# A search of crystals of space group Pmmm for a specified density

Among 10 crystals of space group Pmmm, we look for a density of 10.509 g/cm³, within 0.100 g/cm³, by computing one candidate at a time with r2SCAN+rVV10 in the unnamed code. The following table gives the known mean atomic mass of each candidate.

\begin{tabular}{lr}
\hline
candidate & mean atomic mass (u) \\
\hline
Ni5Cu4Pd3Sn4 & 83.86 \\
NiCu2Pd3Sn2 & 92.81 \\
Ge3SnO8 & 38.72 \\
Cd4Se3S & 89.83 \\
ZrHfSi2O8 & 37.82 \\
Ni2CuSn & 74.91 \\
Ti3NbMn4 & 57.03 \\
Ni7Cu4PdSn4 & 77.89 \\
ZrHfSn2O8 & 52.93 \\
ZrHfGe2O8 & 45.25 \\
\hline
\end{tabular}

In earlier results for crystals of space group Pmmm, crystals with a higher mean atomic mass mostly show a higher density. The search relies on this trend.

Our first calculation, for Ge3SnO8, gives 6.456 g/cm³. To bring the value up, we move to Cd4Se3S, which has a higher mean atomic mass (89.83 u). Its result is 6.793 g/cm³. The value falls short of the target. We therefore choose NiCu2Pd3Sn2, whose mean atomic mass is higher at 92.81 u, and obtain 10.547 g/cm³. This crystal fulfils the criterion, which concludes the search.